Calculations with PET-MAD-S 1.6 in UPET are used to identify which of 8 crystals that contain phosphorus has a maximum zone-centre phonon frequency without LO shift of 421 cm⁻¹, to within 10 cm⁻¹. They are done one candidate at a time. The volume per atom of each candidate is known from earlier calculations and is listed in the following table.

| candidate | volume per atom (Å³) |
|---|---|
| Al7InP8 (R3m) | 21.13 |
| AlGaPN (Pmm2) | 15.09 |
| Lu4AsPSe3 (P-6m2) | 25.67 |
| K4PCl (P-6m2) | 31.29 |
| B3PN2 (I-4m2) | 7.60 |
| TaWMo2P4 (Pmm2) | 14.76 |
| LaZn3As2P (P-6m2) | 27.96 |
| Li2PbBiP (P4mm) | 24.65 |

In earlier results for crystals that contain phosphorus, the volume per atom and the maximum zone-centre phonon frequency without LO shift mostly move in opposite directions: a larger volume per atom goes with a lower maximum zone-centre phonon frequency without LO shift. This is used to select the next candidate.

The calculation for AlGaPN, the first candidate, yields 576 cm⁻¹.

The value is above the target, which points to a larger volume per atom. Accordingly, Al7InP8 (volume per atom 21.13 Å³) is calculated and gives 478 cm⁻¹.

From the last two results, a linear estimate places the target near a volume per atom of 24.64 Å³. Li2PbBiP, with 24.65 Å³, is the nearest candidate left and gives 427 cm⁻¹.

This crystal is therefore the one that was sought, and the search ends here.